# Matching a wanted minimum direct gap within films with (010) faces

Which of 13 films with (010) faces has a minimum direct gap of 5.27 eV, within 0.20 eV? I worked through them one at a time with r2SCAN calculations in the unnamed plane-wave code. The table below lists the mean nearest-neighbour distance of every candidate, as known from earlier calculations.

```
candidate          crystal structure                    film  mean nearest-neighbour distance (Å)
Mg2SnS3(010)                    Immm                   5.5 Å                               2.5270
SrSnS3(010)                     Pnma                   7.7 Å                               2.5085
Ag2SiTe3(010)                 Cmc2_1                   7.6 Å                               2.5582
ZnGaAgSe3(010)                    Cm                  10.0 Å                               2.4210
YSc3In3Bi2N9(010)                  –  7 Å, Bi at the surface                               2.2707
ScAlIn2N4(010)                    Cm                   5.1 Å                               1.9547
NaCdSb(010)                     Pnma                  11.8 Å                               2.9591
CsCN(010)                       Amm2                  17.2 Å                               1.8691
BaMgF4(010)                   Cmc2_1                  14.6 Å                               2.0726
Cs2CuAuO2(010)                  C2/m                  11.6 Å                               2.2188
ScAlN2(010)                   Pna2_1                   6.8 Å                               1.8825
MgZn3O4(010)                      Cm                   8.1 Å                               1.9164
SrW2O6(010)                     C2/m                   4.4 Å                               1.8847
```

For films with (010) faces, earlier results show that those with a larger mean nearest-neighbour distance mostly have a smaller minimum direct gap, so I used that to guide the choice.

The first run, on SrW2O6(010), gives 3.19 eV.

The value is too low, so CsCN(010) is tried next for its smaller mean nearest-neighbour distance of 1.8691 Å. It gives 5.14 eV.

This is the one, and the search ends here.